This memo reports a search for the biaxial strain in the (0001) plane at which MoSiC2 (P6_3mc) has a volume per atom of 11.757 Å³, to within 0.030 Å³. All runs use PBE in the unnamed plane-wave code. Only the following settings can be checked: -2, -1, 0, +1 and +2 %.

Starting at +1 % yields 11.908 Å³. At this stage the value is too high. Given that stretching a crystal usually gives it more volume, −1 % is the setting to try. It returns 11.564 Å³.

The next setting comes from a straight line through the last two runs, which hits the target at roughly +0.1 %. Nearest available is 0 %, with 11.736 Å³. Since this is within tolerance, the search ends after three runs.